Question for this entry: at which biaxial strain in the (001) plane does the volume per atom of GaP (zinc blende) come to 19.497 Å³ (within 0.030 Å³)? I answer it with LDA runs in CP2K. I can only run the calculations at -1, 0, +1 and +2 %.

I started at 0 % and got 19.713 Å³. The current value is too high, and stretching a crystal usually gives it more volume. That points me to -1 %, which came out at 19.491 Å³. Close enough to 19.497 Å³. Search done.